### Finding a given band gap among crystals that contain yttrium

This entry searches 10 crystals that contain yttrium for one whose band gap is 6.79 eV to within 0.20 eV. Candidates are calculated one after another with WC, using FLEUR MaX-R8.1. The crystal structures used here had been relaxed beforehand with PBEsol.

Already known for all of them, the mean atomic mass is shown in the following table.

\begin{tabular}{lrr}
\hline
candidate & structure & mean atomic mass (u) \\
\hline
Y2AlSi2Sn & C2/m & 63 \\
YAlO3 & R-3 & 33 \\
Y2O3 & P-3m1 & 45 \\
YCrGe3 & P6\_3/mmc & 72 \\
YScF6 & Fm-3m & 31 \\
YAlInN3 & P3m1 & 45 \\
YTaO4 & P-4m2 & 56 \\
YSc3In2N6 & Pmmm & 45 \\
YTaO4 & I4\_1/a & 56 \\
YFe5 & P6/mmm & 61 \\
\hline
\end{tabular}

For crystals that contain yttrium, earlier calculations indicate that where the mean atomic mass is higher, the band gap is mostly smaller. This trend steers the search.

The search opens with Y2AlSi2Sn, for which the result is 0.00 eV. To bring the result up, a crystal with a lower mean atomic mass is needed, and YAlO3, with a mean atomic mass of 33 u, gives 4.76 eV. Since the result lies below the target, the next candidate should have a lower mean atomic mass. The crystal YScF6, with 31 u, gives 6.83 eV. The value is close enough to the target of 6.79 eV, so the search ends with this crystal.